Here is how I looked for the thickness of a film with (11-20) faces that brings the ionisation energy of Al3GaAs3P (R3m) to 5.501 eV, within 0.020 eV. All runs used PBE+D3(BJ) in SIESTA 5.4.2. All structures had been relaxed beforehand with PBE. Keep in mind that the calculations can only be done at 4, 6, 8 and 10 Å.

I started at 10 Å, which gave 5.179 eV. After the first result came back too low at an end of the range, the search could only go one way. 6 Å was next in line and returned 5.243 eV.

That went the right way but not far enough, so I went further, to 4 Å. It gave 5.492 eV. That was close enough, so the search ended after three runs.

In case it helps, the table below has each of these runs, in the order they were made.

```json
[
  {"thickness (Å)": 10, "ionisation energy (eV)": 5.179},
  {"thickness (Å)": 6, "ionisation energy (eV)": 5.243},
  {"thickness (Å)": 4, "ionisation energy (eV)": 5.492}
]
```